Search among crystals that contain bismuth for a target effective hole mass

Among 10 crystals that contain bismuth, a crystal with an effective hole mass of 0.5 mₑ, within 0.1 mₑ, is sought. Each effective hole mass comes from a PBE calculation in CP2K, done one candidate after another. From earlier calculations, the band gap is known for every candidate:

```
candidate       structure  band gap (eV)
BaSrMg4Bi4          P-3m1            0.4
Al5Bi2Sb3             R3m            0.5
InCu2BiO4            P2/m            1.3
NaLi6BiO6            R-3m            1.3
Al3BiO6                R3            2.6
Bi6Sb2AsPCl2O8         P1            0.8
CaMg2Bi2            P-3m1            0.4
BiHS               P4/nmm            0.3
GaIn2BiSe6             R3            0.7
GaInBi2O6           P-6m2            1.2
```

In earlier results for crystals that contain bismuth, crystals with a larger band gap mostly show a larger effective hole mass, and the candidates are chosen accordingly.

For the first candidate, CaMg2Bi2, the result is 0.1 mₑ. Bi6Sb2AsPCl2O8 follows, as its band gap of 0.8 eV is larger and the last result was too low. The result is 0.9 mₑ. Al5Bi2Sb3 follows, as its band gap of 0.5 eV is smaller and the last result was too high. The result is 0.1 mₑ. The last two results, joined by a straight line, suggest a band gap near 0.7 eV. Next is GaIn2BiSe6 (0.7 eV), the closest remaining, with 0.6 mₑ. This is within the tolerance of the target, so this crystal is the one sought.